This search covers 14 crystals of space group Cmcm, and the aim is a minimum direct gap of 1.664 eV within 0.200 eV. Candidates are calculated one by one with r2SCAN in VASP 6.6.1. All calculations start from structures previously relaxed with PBEsol. Already known for all candidates, the mean atomic mass is listed below.

```
candidate  mean atomic mass (u)
Y3TaO7                       51
BaBiClO2                     83
CsYCdSe3                     95
Cs2PbS3                      95
Na2Ge2Se5                    65
Al2SnO5                      32
SrHfO3                       63
NaClO4                       20
InBr                         97
WO3                          58
SrZrO3                       45
Rb2PbO3                      71
Ge                           73
Al4O5                        21
```

In earlier results for crystals of space group Cmcm, the minimum direct gap is mostly smaller where the mean atomic mass is higher. This is used to choose the next candidate.

For Na2Ge2Se5, the first candidate, the minimum direct gap comes out as 1.982 eV. The value lies above the target, so the search turns to a higher mean atomic mass and takes Rb2PbO3, at 71 u. This gives 1.846 eV. Here the search stops, since this crystal meets the target within the tolerance.